This section determines, by calculation with PBEsol in CP2K 2026.2, the biaxial strain in the (010) plane that gives TiNiPt2Si4 (Pm) a volume per atom of 14.649 Å³ to within 0.009 Å³. At settings other than 0, +0.8, +1.6 and +2.4 %, no runs could be done.

The search begins at 0 %, where the result is 14.464 Å³. The current result is too low, and stretching a crystal usually gives it more volume. This fixes the side on which the next setting is chosen. At +1.6 % the calculation gives 14.602 Å³. A straight line fitted through the two latest points meets the target near +2.14 %. The closest setting available, +2.4 %, yields 14.644 Å³. The result therefore agrees with the target of 14.649 Å³ within the tolerance, and no further run is needed.